### Locating a target effective electron mass among crystals that contain bromine

Calculations with r2SCAN in VASP 6.6.1 are made for one candidate at a time, to find which of 13 crystals that contain bromine has an effective electron mass of 0.28 mₑ within 0.01 mₑ.

For each candidate, the minimum direct gap from earlier calculations is shown in the table.

| candidate | structure | minimum direct gap (eV) |
|---|---|---|
| CsCdIBr2 | P4/mmm | 1.23 |
| Cs3LaBr6 | Fm-3m | 4.74 |
| LiAuBr2 | R-3m | 1.70 |
| SnBrCl | Cmmm | 2.20 |
| RbCaBr3 | cubic perovskite | 5.12 |
| InBr | Cmcm | 1.63 |
| Cs2Tl2Br3Cl3 | Fmm2 | 1.51 |
| Cs2RbAsBr6 | Fm-3m | 3.18 |
| Sr2Br2O | Cmmm | 4.05 |
| Cs2Sn2BrCl5 | I4/mmm | 0.83 |
| Rb12IBr10Cl | C2/m | 4.51 |
| Cs2ZnPbBr6 | P4/mmm | 2.44 |
| K2TeBr6 | P4/mnc | 2.60 |

For crystals that contain bromine, a larger minimum direct gap has mostly been found together with a larger effective electron mass. The next candidate is chosen on this basis. As the first candidate, Cs2ZnPbBr6 is calculated, and its effective electron mass comes out as 0.36 mₑ. Since the target has been exceeded, InBr is chosen for its smaller minimum direct gap of 1.63 eV, and it gives 0.25 mₑ. A minimum direct gap of about 1.85 eV is estimated for the target by a straight line through the last two points. LiAuBr2, with 1.70 eV, comes nearest and yields 0.28 mₑ. The crystal sought is thus found after three runs.